Which of 10 films that contain copper has a work function of 4.30 eV, within 0.07 eV? Candidates are run in turn with PBEsol in the unnamed plane-wave code. Starting point: mean nearest-neighbour distance per candidate, from earlier calculations.

```
candidate,crystal structure,film,mean nearest-neighbour distance (Å)
La3InCu6Au2(110),–,"7 Å, Au at the surface",2.733
CoNiCu(11-20),P3m1,3.7 Å,2.332
ScCuSi(10-10),–,"11 Å, Sc at the surface",2.531
CoCu3(001),C2/c,5.3 Å,2.415
SrCu2Sb2(110),P4/nmm,6.8 Å,2.724
Ti2CoCuSb2(11-20),R3m,4.2 Å,2.404
CoCu(001),P2/m,18.2 Å,2.412
Al2Co3Cu3(10-10),R-3m,3.5 Å,2.324
AlCu3(010),P2_1/m,6.7 Å,2.446
AlNiCu(110),I4mm,12.3 Å,2.427
```

Guiding rule, from earlier results for films that contain copper: the mean nearest-neighbour distance and the work function mostly move in opposite directions, so a larger mean nearest-neighbour distance points to a smaller work function.

The search begins with Al2Co3Cu3(10-10), for which the result is 4.39 eV.

Since the result is above target, CoNiCu(11-20) is chosen for its larger mean nearest-neighbour distance of 2.332 Å. It gives 4.51 eV.

The value for CoNiCu(11-20) went the wrong way, which shows that mean nearest-neighbour distance is not all that counts. The search proceeds. Since the result is above target, Ti2CoCuSb2(11-20) is chosen for its larger mean nearest-neighbour distance of 2.404 Å. It gives 4.33 eV.

The value agrees with 4.30 eV within tolerance, which identifies this crystal as the one being searched for.